Target lattice parameter a search in crystals of space group P3m1 that contain carbon

Goal: among 11 crystals of space group P3m1 that contain carbon, find one with a lattice parameter a of 3.476 Å within 0.020 Å. Each candidate is calculated in turn with vdW-DF-C09 using SIESTA.

Listed below: the known mean atomic mass of all candidates.

```
candidate    mean atomic mass (u)
Si2Ge2SnC                    55.4
Ge2Sn2Pb3C3                 104.0
VMoC                         53.0
BaCd2TeC                    100.4
VBiC2                        71.0
Si3C                         24.1
Sn3C                         92.0
Mo3Ge2Sn2C3                  70.7
Ge3C                         57.5
Ge2SnPb2C                   115.1
Zr2Ge2SnC                    76.4
```

For crystals of space group P3m1 that contain carbon, a higher mean atomic mass has mostly gone with a larger lattice parameter a in earlier results. The choice is guided by that. The first candidate is VMoC, and its lattice parameter a comes out as 2.960 Å. Below target, so the search moves to a higher mean atomic mass: Sn3C at 92.0 u gives 3.467 Å. With a result matching 3.476 Å, this crystal is the one looked for. It took two runs.